The aim is to find the pressure at which TiNiSi2Ge2 (C2) has a density of 6.3 g/cm³, within 0.1 g/cm³. The runs were made with PBEsol in VASP. The choice is limited to 0, 5, 10 and 20 GPa, since these are the only settings at which runs can be made.

At 0 GPa, the first run yields 6.0 g/cm³. Here the value is too low, and pressure raises the density. This points to 5 GPa as the next setting, which yields 6.3 g/cm³. The target, 6.3 g/cm³, is reached within the tolerance, so the search ends.